Here the task is to pick, out of 9 crystals of space group P-4m2 that contain oxygen, one whose band gap is 2.343 eV, within 0.200 eV. Each candidate is run separately with PBEsol in VASP. Here is the mean nearest-neighbour distance for each candidate, taken from earlier calculations:

| candidate | mean nearest-neighbour distance (Å) |
|---|---|
| Zr2HfNbO8 | 2.062 |
| ZrSi3O8 | 1.645 |
| TaAsO4 | 2.027 |
| TaAlO4 | 1.910 |
| NbInO4 | 2.019 |
| MgHg3O4 | 2.155 |
| Hf4Ti2SiGeO16 | 1.802 |
| MgCd3O4 | 2.119 |
| MgZn3O4 | 1.972 |

To pick the next candidate, it helps that earlier results for crystals of space group P-4m2 that contain oxygen show the band gap mostly falling as the mean nearest-neighbour distance rises: a larger mean nearest-neighbour distance tends to mean a smaller band gap.

A first run on TaAsO4 yields 0.752 eV.

With the last result too low, TaAlO4 follows (mean nearest-neighbour distance 1.910 Å, which is smaller), and it gives 3.007 eV.

The last two results, joined by a straight line, reach the target at a mean nearest-neighbour distance of about 1.944 Å. So next is MgZn3O4, with 1.972 Å, giving 1.136 eV.

After three runs, I have to report no hit. The guiding rule, together with what the runs gave, puts the mean nearest-neighbour distance of the wanted crystal between 1.910 Å and 1.972 Å, with 2.343 eV as the aim. No candidate left untried falls there. Nearest was TaAlO4, with 3.007 eV.